The task is to locate the share of Ru replaced by Mo at which IrRu3O8 (P2/m) reaches a formation energy of -1.1626 eV/atom, with a tolerance of 0.0300 eV/atom. Calculations were done with r2SCAN in VASP. Only the following settings can be checked: 0, 33.3, 66.7 and 100 %.

The first run, at 33.3 %, gives -1.3860 eV/atom. The result falls short of the target, and a single run cannot tell which way to move. At 0 %, the second run gives -1.1609 eV/atom. That is within tolerance of the target, so the search stops here. For reference, interpolation gives about 0.3 % as the setting for exactly -1.1626 eV/atom.